# Effect of pressure on the lattice parameter b of Ba2LaTaO6 (C2/m)

The question is which pressure brings the lattice parameter b of Ba2LaTaO6 (C2/m) to 5.9208 Å, within 0.0090 Å. It is answered with PET-MAD-S 1.6 in UPET. Values are available at 0, 2.5, 5 and 10 GPa. Other settings have no entries.

The first run, at 0 GPa, gives 6.0881 Å. So far the result is too high. We know that pressure usually shortens the lattice parameters. This points to 2.5 GPa, which gives 6.0427 Å. A linear estimate places the target at about 9.2 GPa. So the next run is at 10 GPa, which gives 5.9150 Å. That is within the tolerance. In total the search took three runs.